**Search among crystals that contain tantalum for a target longitudinal speed of sound**

From a set of 10 crystals that contain tantalum, a crystal with a longitudinal speed of sound of 6.67 km/s, allowing a deviation of 0.10 km/s, is to be found. Each candidate is calculated individually in VASP at the PBEsol level.

Earlier calculations provide the volume per atom for each candidate. These values are collected below.

| candidate | volume per atom (Å³) |
|---|---|
| TaInPt (half-Heusler) | 19.779 |
| Ta3Si (Pm-3n) | 16.332 |
| TaNb2Mo3 (P4/mmm) | 16.299 |
| Ta2CdO6 (C2/m) | 13.335 |
| TaNbP2O10 (P4mm) | 12.058 |
| TaCu2Ir (P4/mmm) | 13.754 |
| HfTaB4 (Immm) | 9.351 |
| Ta3NbN2 (P3m1) | 13.272 |
| TiTaCoRu (Pmmm) | 14.225 |
| TiTa3C4 (P4/mmm) | 10.739 |

The choice of candidates is guided by earlier results for crystals that contain tantalum, in which a larger volume per atom mostly goes with a lower longitudinal speed of sound. The calculation of TaInPt is carried out first and gives 4.45 km/s. A smaller volume per atom is sought in the next candidate because the last result lies below the target. This leads to Ta2CdO6, with 13.335 Å³, which gives 4.80 km/s. This result is below the target, so a crystal with a smaller volume per atom is taken next: HfTaB4, whose volume per atom is 9.351 Å³. It gives 7.16 km/s. From the last two results, a linear estimate points to a volume per atom of roughly 10.178 Å³. Among those left, TiTa3C4 is closest with 10.739 Å³. It returns 7.12 km/s. A larger volume per atom is sought in the next candidate because the last result lies above the target. This leads to TaNbP2O10, with 12.058 Å³, which gives 6.69 km/s. With this result inside the tolerance, the crystal is identified as the one sought, after five runs.